For HfTaAl3C4 (P-6m2) I look for the strain along [1-100] under uniaxial stress that brings the uniaxial stress to 4.05 GPa, give or take 0.40 GPa, using SevenNet-l3i5 in SevenNet 0.13.0. I can only run the calculations at -1.6, -0.8, +0.8 and +1.6 %.

At +0.8 % the first run gives 2.09 GPa. The value so far is too low. Since more stretching needs more tensile stress, I moved to +1.6 %, which gives 4.16 GPa. This is close enough to 4.05 GPa, and the search ends.